Dependence of the density of WMoS4 (R3m) on biaxial strain in the (0001) plane

Calculations with PET-OMat-S+D3(BJ) in UPET 0.3.1 were used to establish at which biaxial strain in the (0001) plane the density of WMoS4 (R3m) comes to 6.26 g/cm³, with a tolerance of 0.01 g/cm³. No settings other than 0, +1, +2 and +3 % are accessible in the calculations.

Starting at 0 % gave 6.44 g/cm³.
Because stretching a crystal usually lowers its density, a result that is too high indicates on which side the next setting lies. +1 % was therefore run, giving 6.34 g/cm³.
From a straight line through the last two points, the target is expected at approximately +1.8 %, so the nearest available setting, +2 %, was used next, giving 6.25 g/cm³.
This lies within the tolerance, and the search was completed.